Which of these 16 crystals that contain vanadium has a formation energy of -0.70 eV/atom, within 0.03 eV/atom? To find out, we calculate the formation energy candidate by candidate, with optB88-vdW in VASP 6.6.1.

Earlier calculations provide the mean nearest-neighbour distance of every candidate, which we collect here.

| candidate | mean nearest-neighbour distance (Å) |
|---|---|
| VMoN2 (P312) | 2.105 |
| VRu (CsCl type) | 2.600 |
| ScV2BrN2 (P-6m2) | 2.115 |
| Ti7VC4 (R3m) | 2.068 |
| VMoN (I4_1md) | 2.039 |
| TaVW2 (Pmmm) | 2.743 |
| V2CN (P-6m2) | 1.977 |
| V7Co (I4/mmm) | 2.534 |
| VAlMo (I4mm) | 2.640 |
| NbVC2 (P-6m2) | 2.081 |
| V2W2CN3 (Pmm2) | 2.128 |
| VFe (CsCl type) | 2.482 |
| V3Mo5 (Im-3m) | 2.677 |
| TaVC2 (R-3m) | 2.154 |
| VMoN2 (P-6m2) | 2.114 |
| V7Mn (I4/mmm) | 2.539 |

In earlier results for crystals that contain vanadium, crystals whose mean nearest-neighbour distance is larger mostly have a formation energy that is higher. This gives us a reasonable order in which to try the candidates.

For V3Mo5, the first crystal we calculate, the formation energy is -0.12 eV/atom. This is too high, so we turn to a crystal with a smaller mean nearest-neighbour distance: TaVC2, whose mean nearest-neighbour distance is 2.154 Å. It gives -0.59 eV/atom. From a linear estimate based on the last two runs, the target should lie at a mean nearest-neighbour distance near 2.032 Å. The closest candidate left is VMoN, with 2.039 Å. Its result is -0.72 eV/atom. This crystal is the one we were looking for, so the search ends here.